What biaxial strain in the (0001) plane gives Bi4Te3S3 (R3m) a minimum direct gap of 0.62 eV, within 0.02 eV? r2SCAN+D3(BJ) calculations in VASP provide the answer. Calculations are available only at -3, -1.5, 0, +1.5 and +3 %.

The first result, at 0 %, is 0.55 eV.

This is too low, and one run does not show which way to go, so a second run follows at −3 %. It gives 0.71 eV.

The last two runs, joined by a straight line, point to about −1.3 %. At −1.5 %, the nearest available setting, the value is 0.63 eV.

The search therefore ends, since the result is within the tolerance.